### Finding the biaxial strain in the (11-20) plane that gives Cu (hcp) a target in-plane stress

For Cu (hcp), the goal is an in-plane stress of -4.38 GPa within 0.50 GPa, and WC calculations in GPAW 26.7.0 are used to find the biaxial strain in the (11-20) plane that achieves it. Runs were possible at -2.4, -1.2, +1.2 and +2.4 % and at no other settings, which limits the question to these points.

Starting at -1.2 %, the calculation returns -3.01 GPa.

The value so far was too high. Because more stretching needs more tensile stress, the next run used -2.4 %, which gave -5.71 GPa. The target of -4.38 GPa falls between the results for -2.4 % and -1.2 %, and since no setting lies between these two, the search stops here without success. Of the pair, -2.4 % comes closest, at -5.71 GPa. A linear estimate between the two gives about -1.8 %.